### Biaxial strain in the (100) plane as a means of setting the mean nearest-neighbour distance of SrHfSb2Te2 (P4mm)

Using VASP at the PBEsol level, we search for the biaxial strain in the (100) plane at which the mean nearest-neighbour distance of SrHfSb2Te2 (P4mm) equals 3.0367 Å within 0.0010 Å. In the present work, only the settings -2.25, -1.5, -0.75 and 0 % were accessible to calculation.

At −2.25 %, the first result is 3.0292 Å. The current value is too low. As stretching a crystal usually moves its atoms apart, the appropriate next setting is −1.5 %, for which the calculation returned 3.0343 Å. The result approached the target without attaining it, and the next setting, −0.75 %, lies further on. It returns 3.0394 Å. No available setting meets the target of 3.0367 Å within the tolerance. The adjacent settings −1.5 % and −0.75 % bracket it, and the nearer result is that of −1.5 %, namely 3.0343 Å. A straight line between the two results would reach the target near −1.15 %.